Using GPAW with r2SCAN, runs for HfSn3S8 (single layer) at different values of share of S replaced by Te are made until the density of states near the Fermi level comes within 0.01 states/eV per atom of 0.14 states/eV per atom. Of all possible settings, only 25, 50, 75 and 100 % can be used in a run.

The search starts at 100 %, which gives 0.40 states/eV per atom.

With the starting run at the edge of the range and its value too high, all remaining candidates lie on one side. Result for 75 %: 0.27 states/eV per atom.

Fitting a straight line to the last pair of runs points to about 50 %. At 50 %, the nearest setting on offer, the result is 0.17 states/eV per atom.

The value moved toward the target without reaching it. A run further along, at 25 %, returns 0.14 states/eV per atom.

That is within tolerance, so the search stops here.